## Selecting from elemental crystals on the basis of Young's modulus

The aim is to identify, from 11 elemental crystals, a crystal whose Young's modulus equals 36.2 GPa with a tolerance of 2.0 GPa. Candidates are calculated one after another with r2SCAN+D3(BJ) in GPAW. The mean nearest-neighbour distance of each candidate, known from earlier calculations, is listed below.

\begin{tabular}{lr}
\hline
candidate & mean nearest-neighbour distance (Å) \\
\hline
Te (P3\_121) & 2.843 \\
Na (bcc) & 3.611 \\
Sr (fcc) & 4.276 \\
Mg (bcc) & 3.055 \\
Cd (hcp) & 2.961 \\
Li (fcc) & 3.054 \\
Li (bcc) & 2.973 \\
Tl (hcp) & 3.378 \\
Ca (fcc) & 3.907 \\
Se (R-3) & 2.368 \\
As (R-3m) & 2.513 \\
\hline
\end{tabular}

For elemental crystals, earlier data suggest that the Young's modulus is mostly lower where the mean nearest-neighbour distance is larger, which is used to direct the search. The first candidate, Sr, gives a Young's modulus of 14.9 GPa. With the value too low, a smaller mean nearest-neighbour distance is sought, and Na (3.611 Å) is selected. It returns 8.1 GPa. With Na, the result diverges from the target despite the rule of thumb, suggesting that factors other than the mean nearest-neighbour distance also play a role. The search goes on. Since the result lies below the target, the next candidate should have a smaller mean nearest-neighbour distance. The choice is Cd (2.961 Å), giving 62.2 GPa. A linear estimate based on the two latest results gives a mean nearest-neighbour distance of about 3.273 Å. The closest remaining crystal, Tl (3.378 Å), yields 14.2 GPa. From a linear estimate through the last two points, the target should lie at a mean nearest-neighbour distance of approximately 3.187 Å. We therefore calculate Mg (3.055 Å), the nearest remaining candidate, obtaining 35.7 GPa. Mg meets the target with 35.7 GPa, after five runs.